The question here is at which share of S replaced by Te the Poisson's ratio of SrS (rock salt) reaches 0.239, within 0.001. I answered it with PBEsol calculations in VASP. We were limited to runs at 0, 25, 50, 75 and 100 %.

A first run is made at 75 %. It gives 0.243.

This is too high. One result is not enough to tell which way to change the setting. I therefore tried 100 %, which gives 0.247.

Following a straight line through the last two points, the target lies near 50 %. The next run is therefore at 50 %. It gives 0.239.

The target of 0.239 is met within the tolerance. The search took three runs.